Target: a mean nearest-neighbour distance of 2.917 Å ± 0.001 Å for KSnAs (P6_3mc). Setting varied: biaxial strain in the (10-10) plane. Method: PET-MAD-S 1.6 in UPET. Runs are available only at -2, -1, 0, +1 and +2 %.

The search starts at +2 %, where the value is 2.923 Å. Because stretching a crystal usually moves its atoms apart, a value that is too high calls for a move toward +1 %. That run gives 2.919 Å. The last step went the right way but not far enough, so the next run is at 0 %. It gives 2.917 Å. This meets the target of 2.917 Å within the allowed deviation. No further runs are needed.